# Effective electron mass across crystals of space group Cm: finding a suitable candidate

Using r2SCAN in VASP, we calculate the effective electron mass of 11 crystals of space group Cm one by one until we find a value within 0.020 mₑ of 0.235 mₑ. Previous calculations provide the minimum direct gap for every candidate:

```
candidate    minimum direct gap (eV)
BeCd4Te3Se2                     1.09
Mg7Te5SeS                       2.72
Mg2SeS                          3.59
Y2ZrSiO7                        5.33
GaBiO3                          3.41
GaInH6N2F6                      5.61
AlGaIn2P4                       1.65
Mg2GeSnO4                       2.41
AlIn2AsP2                       1.39
MgZn4CdO6                       1.11
Si5Ge6Sn                        0.51
```

Among crystals of space group Cm, a larger minimum direct gap has mostly gone with a larger effective electron mass in earlier results, and this guides which candidate to try next. We start with MgZn4CdO6. It gives 0.195 mₑ. To bring the value up toward the target, we try a larger minimum direct gap. AlIn2AsP2, at 1.39 eV, gives 0.105 mₑ. With AlIn2AsP2, the value moved further from the target, which the rule of thumb did not predict. Minimum direct gap alone is not enough, so we keep searching. To bring the value up toward the target, we try a larger minimum direct gap. AlGaIn2P4, at 1.65 eV, gives 0.145 mₑ. Too low. We move to a crystal with a larger minimum direct gap, namely Mg7Te5SeS (2.72 eV), which gives 0.226 mₑ. This is close enough to the target, and the search among the candidates ends here after four runs.